Tuning the maximum zone-centre vibration frequency of Cu3AsS4 (P-43m) by share of S replaced by Se

Using the unnamed code with PBEsol, we change the share of S replaced by Se for Cu3AsS4 (P-43m) until its maximum zone-centre vibration frequency lies within 6.00 cm⁻¹ of 219.38 cm⁻¹. Only 0, 25, 50, 75 and 100 % are available as settings for the runs.

A first calculation at 25 % yields 325.07 cm⁻¹. Since one run cannot tell which way lowers the value, the next run is at 0 %, giving 331.00 cm⁻¹. The result moved in the wrong direction. Going to the other side, at 50 %, gives 323.93 cm⁻¹.

The step was in the right direction but fell short. Continuing to 75 % gives 309.96 cm⁻¹. The change helped but was not enough. At 100 %, further along, the result is 218.12 cm⁻¹. That meets the target 219.38 cm⁻¹ within the tolerance. Search complete after five runs. Exactly 219.38 cm⁻¹ would require about 99.7 %, by interpolation between the runs.